This section determines the share of Ga replaced by Al for which Ga2TeS2 (I4_1md) attains a density of 3.598 g/cm³, to within 0.050 g/cm³, using MS1 calculations in VASP. For this question, the available settings are 0, 25, 50, 75 and 100 %. Runs at any setting in between cannot be made.

At 100 %, the first run gives a value of 3.105 g/cm³.

The search began at one of the two extreme settings, and the value obtained there was too low. This leaves only the settings on a single side as options, and 50 % was run next. It gave 3.617 g/cm³.

With this result the target of 3.598 g/cm³ is met within the tolerance, and the search ends.

By interpolation between the calculated results, exactly 3.598 g/cm³ would correspond to a setting of about 51.9 %.